For HfTiO4 (I-4m2) we set out to find the biaxial strain in the (001) plane at which its minimum direct gap reaches 2.96 eV, within 0.01 eV, by calculation with rSCAN in GPAW. Before these calculations, the crystal structures had been relaxed with PBEsol. The calculations could only be carried out at -1, 0, +1 and +2 %, so the answer has to be read from these settings.

At 0 %, the first calculation returned 2.94 eV.

The result lay too low. To learn which way to move, we ran a second calculation at +2 %, giving 2.84 eV.

That step was in the wrong direction, and turning to the other side at −1 % gave 3.00 eV.

The search ended without a setting that meets the tolerance. The target of 2.96 eV lies between the results for the neighbouring settings −1 % and 0 %, but neither comes close enough, and the nearer of the two is 0 % with 2.94 eV. A straight line between the two results reaches the target at about −0.3 %.

The table below lists all runs described so far, in the order in which they were made.

```
strain (%)  minimum direct gap (eV)
0                              2.94
2                              2.84
−1                             3.00
```